### Target density of Mo4Te3S5 (Pm): scan over strain along [010] under uniaxial stress

The question was at which strain along [010] under uniaxial stress the density of Mo4Te3S5 (Pm) would come to 6.170 g/cm³, with a tolerance of 0.006 g/cm³. Calculations with PET-MAD-S 1.6+D3(BJ) in UPET 0.3.1 were used to answer it. Only the settings 0, +1, +2 and +3 % were accessible to the calculations.

We started at 0 %, which gave 6.208 g/cm³. The value at that point was too high. Since stretching a crystal usually lowers its density, the next run used +1 %, which gave 6.168 g/cm³. This was within the tolerance, and the search ended there.